The aim is to find the biaxial strain in the (010) plane at which the strain normal to the plane of GaFe4Os2Sn (Amm2) reaches -1.842 % within 0.200 %. Each run uses PBEsol in GPAW 26.7.0. Only the settings -2.4, -1.2, +1.2 and +2.4 % are available for calculation.

At +1.2 %, the first run yields -0.995 %.

The search has so far given a value that is too high. We used the fact that a crystal that is stretched in a plane usually gets thinner across it to choose the next setting. That setting is +2.4 %. The result is -1.792 %. The deviation from -1.842 % is within the tolerance. In total, the search took two runs.